At which biaxial strain in the (110) plane does the in-plane stress of BAsO4 (I-4) come to −0.9 GPa, within 0.2 GPa? Calculations with PBEsol in VASP answer this. Runs are possible at -1.5, -0.75, +0.75 and +1.5 % and at no other setting.

A first run at +1.5 % gives 1.8 GPa. So far the result is too high. It is known that more stretching needs more tensile stress, and this points to +0.75 % as the next setting. That run gives 0.9 GPa. A straight line through the last two runs reaches the target at about −0.75 %. The nearest available setting is −0.75 %, which gives −0.9 GPa. That result is close enough to −0.9 GPa, and the search stops.